We look for the strain along [100] under uniaxial stress at which the minimum direct gap of Sc2AlN3 (C2/m) reaches 0.949 eV, within 0.003 eV, using PBEsol in Quantum ESPRESSO 7.5. The available settings are -4.5, -3, -1.5 and 0 %, and runs are limited to these.

A first run at 0 % returns 0.834 eV. Because the first run already sat at one end of the range and came out too low, the search can only move to one side. With -3 %, the result is 0.941 eV.

The step went the right way but not far enough, so we go on to -4.5 %. It gives 0.949 eV. The target of 0.949 eV is thus met within the tolerance after three runs.